We used Quantum ESPRESSO 7.5 with PBE to work out which thickness of a film with (11-20) faces gave AlN (wurtzite) an electron affinity of 2.945 eV, allowing 0.020 eV either way. Only the settings 4.7, 6.3, 7.8 and 9.4 Å are admissible for the calculations.

At 4.7 Å, the starting point, the calculation gave 3.325 eV.

That first run, at the outermost setting, gave a value that was too high. Nothing lay past it, so we went the other way to 7.8 Å, and the result was 2.941 eV.

So we had hit the target within the tolerance and stopped.